Question: which pressure gives SrO (rock salt) a minimum direct gap of 3.69 eV, to within 0.01 eV? Runs with GPAW at the r2SCAN level settle it. No setting other than 0, 5, 10 and 20 GPa can be run.

A first calculation at 0 GPa yields 3.93 eV. With the first run at an extreme setting and its value too high, the search can only continue to one side. 5 GPa gives 3.87 eV. From a straight line through the last two runs, the estimate is 20.0 GPa. The run at 20 GPa, nearest to it, gives 3.69 eV. The result is within tolerance, which ends the search after three runs.